The task is to find, among 9 crystals that contain aluminium, one with a degree of spin polarisation near the Fermi level of 9 % within 2 %. Each candidate is calculated in turn with WC in FLEUR. The crystal structures were relaxed beforehand with another method, r2SCAN.

The table gives the known mean atomic mass of the candidates:

```
candidate            mean atomic mass (u)
Mn3AlC (Pm-3m)                      40.76
TaAlCo6 (P-6m2)                     70.19
Mn4Al5Co (P4/mmm)                   41.36
Mn4Al5Ni (P4/mmm)                   41.34
AlFe3C (Pm-3m)                      41.31
Mn5Al4Ga (P4/mmm)                   45.23
AlInFe4B4 (Cmmm)                    40.84
Mn2AlCo4Ge (P4/mmm)                 55.65
MnAl2 (P4/mmm)                      36.30
```

Among crystals that contain aluminium, a higher mean atomic mass has mostly gone with a higher degree of spin polarisation near the Fermi level in earlier results, so the search uses this as a guide.

1. The first candidate is Mn4Al5Ni, with a degree of spin polarisation near the Fermi level of 30 %.
2. Too high. Next is MnAl2, chosen for its lower mean atomic mass of 36.30 u, and it gives 8 %.

Here the crystal meets the target of 9 %, and no further candidates need checking.